In this example we ask which of 11 films that contain gallium has a band gap of 0.622 eV, within 0.050 eV. The band gap is calculated for one candidate at a time, using PBE in the unnamed plane-wave code. Before we begin, it is helpful to see the mean nearest-neighbour distance of each candidate. The values in the table come from earlier calculations.

| candidate | crystal structure | film | mean nearest-neighbour distance (Å) |
|---|---|---|---|
| AlGaIn2P4(11-20) | P3m1 | 4.0 Å | 2.39 |
| GaInN2(11-20) | R3m | 8.5 Å | 1.98 |
| Sc2Ta2GaAs(110) | F222 | 4.5 Å | 2.72 |
| GaInSbP(11-20) | R3m | 6.4 Å | 2.54 |
| GaAlSb2(11-20) | R3m | 8.8 Å | 2.68 |
| YTaGa6(100) | I4mm | 10.0 Å | 2.79 |
| Ga4SbAsP2(11-20) | R3m | 6.1 Å | 2.42 |
| Ga6Sb2AsP3(100) | C2 | 12.3 Å | 2.44 |
| AlGa2P3(010) | Imm2 | 17.5 Å | 2.37 |
| Ga3InN4(010) | Cm | 6.6 Å | 1.93 |
| GaIn3As4(11-20) | R3m | 10.8 Å | 2.59 |

To choose among the candidates, we can draw on earlier results for films that contain gallium. In these, crystals with a larger mean nearest-neighbour distance mostly have a smaller band gap.

To begin with, we calculate Ga3InN4(010) and find a band gap of 1.170 eV. We are above the target, so we look for a larger mean nearest-neighbour distance. The choice falls on AlGa2P3(010), with 2.37 Å, which gives 1.137 eV. This is too high, so we next choose a crystal with a larger mean nearest-neighbour distance: GaIn3As4(11-20), whose mean nearest-neighbour distance is 2.59 Å. It gives 0.636 eV. With this result we have found the crystal we were looking for, and no further candidates need to be examined.